The aim is to set the biaxial strain in the (001) plane so that La2AlRuO6 (I4/m) reaches a volume per atom of 11.605 Å³, to within 0.010 Å³. Calculations with PBEsol in Quantum ESPRESSO 7.5 are used for this. We can only run the calculations at -1, -0.5, 0, +0.5 and +1 %.

To begin, we take +0.5 %. This yields 11.537 Å³.
The result so far is too low. Physics gives a guide here: stretching a crystal usually gives it more volume. Following it, we choose +1 % and obtain 11.608 Å³.
The result falls within the tolerance. No further runs are needed.
For a more precise answer, interpolate between the runs. Exactly 11.605 Å³ corresponds to about +0.979 %.